Pressure needed for the target lattice parameter c of Cu7Ag (P-6m2)

At which pressure does the lattice parameter c of Cu7Ag (P-6m2) come to 7.24 Å, within 0.01 Å? We answer this with PET-OMat-S calculations in UPET. At present, runs can be done only at 0, 3, 6, 9 and 12 GPa.

The first result, at 0 GPa, is 7.41 Å. The value so far is too high. Since pressure usually shortens the lattice parameters, the next run used 3 GPa, which gave 7.35 Å. A straight line through the last two results meets the target at about 8.5 GPa, so we run at the nearest available setting, 9 GPa, and get 7.24 Å. The target, 7.24 Å, is met within tolerance. Search complete.